This search goes through 12 crystals that contain gallium to find a volume per atom of 22.6 Å³, within 0.6 Å³. One candidate is calculated at a time, using vdW-DF-C09 in SIESTA 5.4.2.

For each candidate, the mean atomic mass is already available:

\begin{tabular}{lr}
\hline
candidate & mean atomic mass (u) \\
\hline
GaSb (wurtzite) & 96 \\
AlGaIn3N5 (Cm) & 51 \\
AlGaIn2Se6 (P-6m2) & 80 \\
AlGa3PN3 (P3m1) & 39 \\
GaIn7TeSe7 (P3m1) & 97 \\
Al2GaP2N (P3m1) & 33 \\
GaIn4As3N2 (R3m) & 78 \\
Ga2SeS (P-6m2) & 63 \\
GaSb3Te5Se (Pm) & 115 \\
Sc2GaInO6 (P-3m1) & 37 \\
GaGe2SbSe5 (P3m1) & 81 \\
SrGaGeH (P3m1) & 58 \\
\hline
\end{tabular}

Earlier results for crystals that contain gallium show that those with a higher mean atomic mass mostly have a larger volume per atom. This guides the choice of the next candidate.

1. The first candidate is AlGa3PN3. Its volume per atom comes out as 13.3 Å³.
2. The result is below the target. A crystal with a higher mean atomic mass is next, GaIn4As3N2 at 78 u, and it gives 22.2 Å³.

This is the crystal the search was aiming for.